The question is at which biaxial strain in the (001) plane the in-plane stress of Hf3NbO8 (Pm-3m) reaches 17.8 GPa, within 2.0 GPa. I answered it with calculations using PBEsol in VASP 6.6.1. Runs were only possible at -3, -1.5, +1.5 and +3 %, so the answer is limited to those points.

A first run at -3 % yields -20.2 GPa.

So far the result is too low, and more stretching needs more tensile stress. That points to -1.5 %, and running it gave -9.7 GPa.

Based on a straight line through the previous two runs, about +2.4 % should do it. Running at +3 %, the nearest option, gives 17.2 GPa.

Close enough: the result is within tolerance, and three runs were needed in total.

Below is each run mentioned above, listed in the order it was made.

```
strain (%)	in-plane stress (GPa)
-3	-20.2
-1.5	-9.7
3	17.2
```